At which share of Ta replaced by Zr does the Drude plasma energy of TaC (rock salt) reach 6.8 eV, within 0.3 eV? Calculations with PBEsol in VASP 6.6.1 answer this. Calculations can be done at 0, 33.3, 66.7 and 100 % and at no other setting.

The first value, obtained at 100 %, is 3.2 eV. A value that is too low at the outermost setting leaves a single direction open. The search therefore continues with 33.3 % and obtains 6.7 eV. With this value the target of 6.8 eV is met, and no further run is needed.